For SiGe (R3m), the question was at which biaxial strain in the (0001) plane its mean nearest-neighbour distance would equal 2.3918 Å, within 0.0008 Å. It was answered with PET-MAD-S 1.6 calculations run in UPET 0.3.1. Only -0.5, 0, +0.5 and +1 % were available as settings for the runs.

The first run, at 0 %, gave 2.3840 Å. The last value was too low. The next setting, +1 %, was taken from the side indicated by the fact that stretching a crystal usually moves its atoms apart, and the run gave 2.3921 Å. That value was close enough to 2.3918 Å, and the search stopped there, having taken two runs.